Goal: a density of 9.13 g/cm³ for HfTiPb2O6 (Pmm2), within 0.01 g/cm³, by varying the biaxial strain in the (100) plane. All runs use SevenNet-0+D3(BJ) in SevenNet 0.13.0. Runs are possible only at -1, -0.5, 0, +0.5 and +1 %.

The search starts at 0 % with a result of 9.01 g/cm³. So far the value is too low. Given that stretching a crystal usually lowers its density, −0.5 % is run next and produces 9.07 g/cm³. Drawing a straight line through the last two runs puts the target at about −1.00 %. The run at −1 %, nearest to it, gives 9.13 g/cm³. This meets the target 9.13 g/cm³ within the tolerance. The search ends here, after three runs.